At which pressure does MgGeBiP (R3m) have a density of 6.207 g/cm³, to within 0.050 g/cm³? We address this with PET-MAD-S 1.6 calculations in UPET. Only the settings 0, 2, 4 and 8 GPa were available for the runs.

The starting point is 0 GPa. It gives 5.274 g/cm³. The value obtained so far is too low. Since pressure raises the density, the search moves to 2 GPa. This run gives 5.570 g/cm³. The last two runs suggest, on a straight line, a setting of about 6.3 GPa. The closest available choice is 8 GPa, which gives 6.177 g/cm³. This is close enough to the target value of 6.207 g/cm³. The search therefore ends.